Our task is to locate the pressure that brings the volume per atom of HfS2 (CdI2 type) to 19.89 Å³, within 0.10 Å³, by means of rVV10 calculations in the unnamed code. Runs may be carried out at 0, 2, 4 and 8 GPa, and at no other settings.

A first calculation at 0 GPa gives a value of 22.72 Å³. As the value found so far is too high and pressure lowers the volume per atom, the search continues with 4 GPa. The result at this setting is 20.91 Å³. Drawing a straight line through the two most recent points, we expect the target at roughly 6.3 GPa. The closest setting we can use is 8 GPa. It gives 19.83 Å³. This lies within the tolerance of the target, and the search ends here after three runs.

The table that follows records each of the preceding runs, listed in the order in which they were carried out.

```
pressure (GPa)  volume per atom (Å³)
0                              22.72
4                              20.91
8                              19.83
```